Calculations with VASP at the r2SCAN level were used to find the strain along [1-100] under uniaxial stress for which the density of Hf6CN5 (P-3m1) lies within 0.006 g/cm³ of 13.760 g/cm³. Only a fixed set of settings could be run, namely -1, -0.5, 0, +0.5 and +1 %.

A first run at 0 % resulted in 13.697 g/cm³. It is known that stretching a crystal usually lowers its density. Because the current value was too low, this pointed to -0.5 % as the next setting, and the run there gave 13.730 g/cm³. From a straight line through the previous two runs, I estimated about -0.95 %. The nearest setting available was -1 %, where the value came out as 13.762 g/cm³. This falls within the tolerance, and the search was complete.

For reference, every run mentioned in this article appears in the table below, in the sequence in which it was made.

| strain (%) | density (g/cm³) |
|---|---|
| 0 | 13.697 |
| -0.5 | 13.730 |
| -1 | 13.762 |